Question: at which biaxial strain in the (0001) plane does the minimum optical phonon frequency of WN (WC type) reach 406.32 cm⁻¹, within 2.00 cm⁻¹? I answer it with PBE calculations in VASP 6.6.1. I can only run the calculations at 0, +1, +2 and +3 %.

The first setting I try is 0 %. Result: 450.27 cm⁻¹. My first run was at one end of the range of settings, and its value came out too high. That leaves only settings on one side, so I ran +2 % next. It gives 424.10 cm⁻¹. Taking the last two points as a straight line puts the target at roughly +3.4 %, so I go to +3 %, the nearest setting. It gives 407.65 cm⁻¹. That is inside the tolerance, and I need no further runs.

All runs described above are listed below in the order I made them.

```
strain (%)  min. optical phonon at Γ (cm⁻¹)
0                                    450.27
2                                    424.10
3                                    407.65
```